We search for the biaxial strain in the (001) plane that brings the mean nearest-neighbour distance of CdCu2SnSe4 (I-42m) to 2.4379 Å within 0.0005 Å, using LDA in CP2K. The setup permits calculations at -0.5, 0, +0.5 and +1 % and at no other settings.

Starting at 0 %, the result is 2.4309 Å.

The current result is too low, and stretching a crystal usually moves its atoms apart. The search therefore tries +0.5 % next and obtains 2.4345 Å.

A linear estimate from the last two results points to roughly +0.97 %, so the next run goes to +1 %, the closest available setting, and returns 2.4379 Å.

That result meets the tolerance, and the search ends after three runs.